# Finding the strain along [001] under uniaxial stress at which SrCaO4 (I422) reaches a target band gap

Problem: for SrCaO4 (I422), which strain along [001] under uniaxial stress brings the band gap to 2.471 eV within 0.010 eV? Each trial is a PBEsol calculation in the unnamed code. Runs are possible only at -1.5, 0, +1.5 and +3 %.

We begin at -1.5 % and obtain 2.660 eV. An end setting was used first and its value is too high. Only one side is left to search, and +1.5 % comes next, with 2.588 eV. Right direction, but not far enough. Going on to +3 % gives 2.467 eV. This lies within the tolerance, so the search ends after three runs. Exactly 2.471 eV would lie at about +2.95 %, by interpolation between the runs.

For reference, all runs of this exercise are tabulated below in the order performed.

```
strain (%)  band gap (eV)
-1.5                2.660
1.5                 2.588
3                   2.467
```